For ZnSnO3 (R-3), the share of Sn replaced by Ta is varied until the maximum gap near the Fermi level equals 1.437 eV within 0.008 eV. Each run is a PBEsol calculation in the unnamed plane-wave code. The accessible settings are limited to 0, 7.14, 12.5 and 25 %.

Starting at 12.5 %, the calculation gives 1.538 eV.
With the value too high and no direction yet known, the next setting is 7.14 %. Result: 1.500 eV.
The step was too small. Going further, to 0 %, gives 1.437 eV.
This satisfies the tolerance, so no further runs are needed. Total: three runs.